The task is to find the shear strain between [100] and [001] giving BaTiO3 (Amm2) a band gap of 2.39 eV, to within 0.01 eV. Runs are done with PBEsol in FLEUR MaX-R8.1. The crystal structures were relaxed beforehand with r2SCAN. At present, runs can be done only at 0, +1.12, +2.25 and +3.38 %.

Starting at 0 % gives 2.24 eV. Since the first run, at an extreme setting, came out too low, settings on only one side are left. Next: +1.12 %, giving 2.32 eV.

The last two runs, joined by a straight line, point to about +2.1 %. The nearest setting available is +2.25 %, which gives 2.36 eV. A straight line through the last two results meets the target at about +3.1 %, so we run at the nearest available setting, +3.38 %, and get 2.39 eV. This meets the target: +3.38 %, with 2.39 eV, after four runs.